### Worked example: choosing from crystals of space group P-4m2 by band gap

Among 12 crystals of space group P-4m2, which one has a band gap equal to 2.214 eV, to within 0.100 eV? We answer this by calculating the band gap of candidates in turn, using HSE06 in VASP. All geometries were taken from earlier relaxations with r2SCAN.

The mean atomic mass of each candidate is already known and is given in the table below.

| candidate | mean atomic mass (u) |
|---|---|
| TaPt2W5 | 186 |
| TaSiGe2 | 89 |
| LuNbO4 | 55 |
| In3AgSe2N2 | 80 |
| Al2TeC | 48 |
| Al3InP4 | 40 |
| Ca2CdSe2F2 | 56 |
| LuYNi2Sb2 | 104 |
| Ba2CdSe2F2 | 83 |
| ZrTiO4 | 34 |
| CdPbP2 | 95 |
| MgZnSe2 | 62 |

In earlier results for crystals of space group P-4m2, those with a higher mean atomic mass have mostly had a smaller band gap, so we choose candidates with this in mind.

The first candidate is CdPbP2, whose band gap comes out at 0.000 eV. To bring the value up, we move to Al3InP4, whose mean atomic mass of 40 u is lower. Its result is 2.248 eV. This is the crystal that meets the target of 2.214 eV, and we stop after two runs.